Calculations with PBE0 in VASP are used to find the strain along [001] under uniaxial stress at which the minimum direct gap of AlAs (zinc blende) comes to 3.365 eV, within 0.010 eV. Structural relaxation had been done earlier, with PBEsol. Calculations can be run only at the settings 0, +1.5, +3 and +4.5 %, so the answer has to be taken from among these values.

The result of the first run, at 0 %, is 3.540 eV. The first run used a setting at one end of the available range, and its result was too high. Only settings on one side of it remain, so the next run uses +1.5 %, which gives 3.456 eV.

Drawing a straight line through the two latest points puts the target at roughly +3.1 %. At +3 %, the nearest available setting, the result is 3.362 eV. The target, 3.365 eV, is reached within the tolerance, so the search ends.

The table below lists every run described above, in the order in which it was made.

```
strain (%)	minimum direct gap (eV)
0	3.540
1.5	3.456
3	3.362
```